Biaxial strain in the (001) plane needed for a given volume per atom in Ni2PdPtSi4 (Pm)

The aim is to find the biaxial strain in the (001) plane at which Ni2PdPtSi4 (Pm) has a volume per atom of 13.33 Å³, within 0.02 Å³. Method: LDA in SIESTA. Runs are possible only at the following settings: -1.6, -0.8, 0, +0.8 and +1.6 %.

The first run, at 0 %, gives 13.11 Å³. The value so far is too low. Since stretching a crystal usually gives it more volume, the next setting is +0.8 %. It gives 13.22 Å³. A linear estimate from the last two runs puts the target near +1.60 %. The closest setting, +1.6 %, gives 13.32 Å³. This meets the target of 13.33 Å³ within the tolerance, and the search ends after three runs.